### Searching crystals that contain arsenic for a given band gap

Here 13 crystals that contain arsenic are searched for a band gap of 2.08 eV, within 0.08 eV. LDA runs in VASP 6.6.1 take them one after another. Before these calculations, all structures had been relaxed with PBEsol. Each candidate comes with a known mean atomic mass, as follows:

| candidate | structure | mean atomic mass (u) |
|---|---|---|
| AlIn2As3 | Imm2 | 80 |
| AlIn3AsP3 | Aem2 | 67 |
| Al2GaIn2As5 | Cm | 73 |
| GaIn3As2P2 | R3m | 78 |
| In5SbAs4 | I-4m2 | 100 |
| Al3InAs3P | Pm | 56 |
| Cd4CuAs3 | P-6m2 | 92 |
| Si3GeAs4SeO | P1 | 55 |
| CrMoAs4 | P2/m | 75 |
| GaAlAs2 | Cm | 62 |
| Pb2SbAs3O12 | P312 | 53 |
| LaMnAs | P4/nmm | 90 |
| PbAs2O6 | P-31m | 50 |

Earlier results for crystals that contain arsenic show that a higher mean atomic mass mostly goes with a smaller band gap. This guides the choice.

To begin, Pb2SbAs3O12 was calculated. It gives 1.90 eV. Too low. A crystal with a lower mean atomic mass comes next: PbAs2O6, at 50 u. It gives 2.10 eV. Done in two runs: this crystal is the one that was looked for.